We look for the biaxial strain in the (010) plane at which the minimum direct gap of Li2AlGaO4 (C2/m) reaches 5.104 eV within 0.020 eV, and answer this with PBE calculations in SIESTA. The calculations start from crystal structures relaxed with PBEsol. Only the settings -3, -1.5, 0, +1.5 and +3 % are open to calculation.

The search begins at +1.5 %, where the result is 4.834 eV.

This lies below the target, and a single run does not show which way to go, so we make a second run at −1.5 %, which gives 5.103 eV.

With this value inside the tolerance, no further run is needed.